To find the pressure at which the density of InAlSb2 (P-4m2) comes to 5.65 g/cm³ within 0.03 g/cm³, we ran r2SCAN calculations in GPAW 26.7.0. Runs were only possible at 0, 2, 4 and 8 GPa.

The search began at 0 GPa. The result was 5.00 g/cm³. Because pressure raises the density and the last result was too low, the next setting followed directly: 4 GPa. Its run gave 5.36 g/cm³. From a linear estimate through the last two runs, the target lay at about 7.2 GPa. We ran the nearest available setting, 8 GPa, and got 5.65 g/cm³. That result met the target of 5.65 g/cm³, and no further runs were made.